### Finding a wanted electron affinity among films with (11-20) faces

Target: an electron affinity of 1.86 eV, within 0.07 eV. The candidates are 11 films with (11-20) faces. Their electron affinity is calculated one by one with PBEsol in SIESTA. The crystal structures were relaxed beforehand with r2SCAN. Earlier calculations supply the band gap. The table gives it for every candidate.

```
candidate	crystal structure	film	band gap (eV)
CsLuS2(11-20)	R-3m	4.0 Å	2.87
NaBiO3(11-20)	R-3	11.2 Å	0.82
ScInN2(11-20)	P3m1	5.3 Å	0.91
In3AsP2(11-20)	P3m1	4.2 Å	1.80
MgPbSeS(11-20)	P-6m2	5.9 Å	0.60
Cd5SeS4(11-20)	R3m	8.3 Å	1.77
AlBSbN(11-20)	P3m1	6.8 Å	0.28
Al4Sb3As(11-20)	R3m	8.5 Å	0.85
Tl3AsSe3(11-20)	R3m	4.9 Å	1.84
CaCuP(11-20)	P6_3/mmc	8.0 Å	0.84
B2PN(11-20)	R3m	5.8 Å	1.14
```

Earlier results cover films with (11-20) faces. In them, a smaller electron affinity usually accompanies a larger band gap. That trend guides which candidate comes next. A first calculation for B2PN(11-20) gives 4.22 eV. Too high. The next pick is CsLuS2(11-20), whose band gap is larger, at 2.87 eV. The result is 1.89 eV. This crystal is the one sought. The search ends.